Among 13 crystals that contain germanium, a crystal with a Debye temperature of 244 K, within 20 K, was sought. Candidates were calculated one after another with SevenNet-0 in SevenNet.

The mean nearest-neighbour distance of each candidate was already known from earlier calculations and is listed below.

```
candidate	mean nearest-neighbour distance (Å)
Si3Ge2SnN8 (C2)	1.78
Hf2GeN4 (R3m)	2.02
Pt3IrSi3Ge (Pm)	2.45
GeSnSeS3 (Ima2)	2.50
SiGeN2O (P2_1)	1.71
ZrSiGeSnO8 (I-4m2)	1.78
CoSiGe (half-Heusler)	2.38
ZnGeO3 (R-3)	1.92
Si9Ge (I-4)	2.37
Fe6Ge2B (P-62m)	2.29
CoGe2 (fluorite)	2.46
Si7Ge (P-4m2)	2.37
Ba2GeTe3 (P-3m1)	3.32
```

In selecting candidates, I relied on the trend found earlier for crystals that contain germanium: those with a larger mean nearest-neighbour distance mostly showed a lower Debye temperature. For the first candidate, Si7Ge, the calculation gave a Debye temperature of 492 K. The value exceeded the target, and Ba2GeTe3, whose mean nearest-neighbour distance of 3.32 Å was larger, was calculated next. It gave 176 K. The value fell short of the target, and GeSnSeS3, whose mean nearest-neighbour distance of 2.50 Å was smaller, was calculated next. It gave 236 K. This crystal therefore matched the target of 244 K, and the search was complete after three runs.